Among 14 crystals of space group Imm2, we search for one with a Debye temperature of 370.4 K within 20.0 K. Candidates are computed one by one using PET-MAD-S 1.6 in UPET 0.3.1. For every candidate, mean atomic mass is known in advance:

```
candidate      mean atomic mass (u)
Ga3Sb2As                      87.94
Cu2GeTe3                      97.09
In5As4P                       90.48
Al2In6Sb2As5P                 87.00
Al3Sb2As                      66.56
Ge3Sn2C                       77.89
NbMoN2                        54.22
GaIn2Sb3                     110.77
VMoN2                         43.73
In3Sb2As                     110.48
GaB2P3                        30.71
Al3SbAsP                      51.43
ZrHf3NbC3N2                   78.36
Na3LiAgBr2Cl3                 44.99
```

Within crystals of space group Imm2, previous results link a higher mean atomic mass mostly to a lower Debye temperature. The next candidate is chosen with this in mind. Starting with Ga3Sb2As yields 273.4 K. Next is Ge3Sn2C, whose mean atomic mass of 77.89 u is lower. Its result is 298.3 K. Following a straight line through the last two results points to a mean atomic mass of roughly 48.79 u. The nearest candidate, Al3SbAsP with 51.43 u, gives 369.2 K. With this, the crystal sought is found after three runs.